The question is which share of Al replaced by Ga brings the density of YAl2N3 (Cmc2_1) to 5.09 g/cm³, within 0.08 g/cm³. Runs with PBEsol in VASP are used to find it. Each calculation must use one of the settings 0, 25, 50, 75 and 100 %. Settings outside this list are not available.

A first calculation is made at 50 %. It yields 4.95 g/cm³. Since the value is too low and one run gives no direction, the next run is at 25 %. It yields 4.55 g/cm³. The change led away from the target. Reversing direction, the next run is at 75 %. It gives 5.34 g/cm³. The search ends without a setting that meets the target. The results for the neighbouring settings 50 % and 75 % enclose the target of 5.09 g/cm³. Both lie outside the tolerance. The better of the two is 50 %, which gives 4.95 g/cm³. Interpolating linearly between them gives about 59 % for the target.